# TiO2 (I4_1/amd): biaxial strain in the (110) plane required for a given strain normal to the plane

Problem: at which biaxial strain in the (110) plane does the strain normal to the plane of TiO2 (I4_1/amd) reach 1.2 %, within 0.1 %? Calculations with PET-OMAD-S in UPET answer this. Runs can be carried out at -1, -0.5, +0.5 and +1 % and at no other setting.

Starting at +1 % gives -1.1 %. The value so far is too low. Since a crystal that is stretched in a plane usually gets thinner across it, the next run uses +0.5 %. It gives -0.5 %. The linear estimate from the last two runs is about -0.92 %. The next run is at the nearest setting, -1 %, and gives 1.2 %. The deviation from the target 1.2 % is within the tolerance. The search ends here.